The question is which of these 11 crystals of space group R32 has a band gap of 2.250 eV, within 0.200 eV. The band gap is calculated with WC in SIESTA, one candidate at a time. Before these calculations, the structures had been relaxed with PBEsol. Here is the mean atomic mass for all candidates, which was known beforehand.

| candidate | mean atomic mass (u) |
|---|---|
| YInFe2O6 | 41.1 |
| YSc2InO6 | 39.0 |
| YGa2InO6 | 43.9 |
| ScInO3 | 41.6 |
| AlInS3 | 47.6 |
| AlInO3 | 38.0 |
| YAl2InO6 | 35.4 |
| BaAl2SnO6 | 40.6 |
| LaSc3B4O12 | 25.5 |
| Co2NiRh3 | 80.9 |
| Al3GaO6 | 24.7 |

In earlier results for crystals of space group R32, the mean atomic mass and the band gap mostly move in opposite directions. A higher mean atomic mass therefore points to a smaller band gap, and that guides the choice.

For AlInS3, the first candidate, the result is 1.516 eV. Since the value falls short, a candidate with a lower mean atomic mass comes next. That is YInFe2O6 (41.1 u), which gives 0.000 eV. YInFe2O6 broke the rule of thumb and moved the result away from the target, so more than the mean atomic mass is involved. The search continues. To bring the value up, the next candidate has a lower mean atomic mass: Al3GaO6 (24.7 u). The result is 4.784 eV. A linear estimate from the last two points places the target near a mean atomic mass of 33.4 u. The nearest candidate left is YAl2InO6 (35.4 u), which gives 2.298 eV. The value is acceptably close to 2.250 eV, which makes this crystal the answer.